## Tuning VCu3S4 (P-43m) to a set minimum direct gap through the strain along [001] under uniaxial stress

The minimum direct gap of VCu3S4 (P-43m) depends on the strain along [001] under uniaxial stress. Which strain along [001] under uniaxial stress gives 1.578 eV, within 0.006 eV? LAK calculations in VASP are used to find out. The calculations use structures relaxed beforehand with PBEsol. Runs are available only at 0, +1.2, +2.4 and +3.6 %.

Starting at 0 % gives 1.650 eV.

Since the first value was too high and came from an end setting, the search can only move one way. It moves to +2.4 %, which gives 1.576 eV. This is within the tolerance. The search ends.